### Finding the strain along [010] under uniaxial stress that gives TiPd (Pmma) a target volume per atom

At which strain along [010] under uniaxial stress does the volume per atom of TiPd (Pmma) come to 15.92 Å³, within 0.01 Å³? To answer this, PBE calculations are run in VASP at several settings. Calculations are possible at 0, +1.5, +3 and +4.5 %. Settings in between these values are not covered.

A first run is made at 0 %. It gives 15.72 Å³.
The current result is too low. Since stretching a crystal usually gives it more volume, the next setting is chosen on the side that corrects this, which is +3 %. It gives 15.92 Å³.
The search is complete after two runs, because this value is within the tolerance.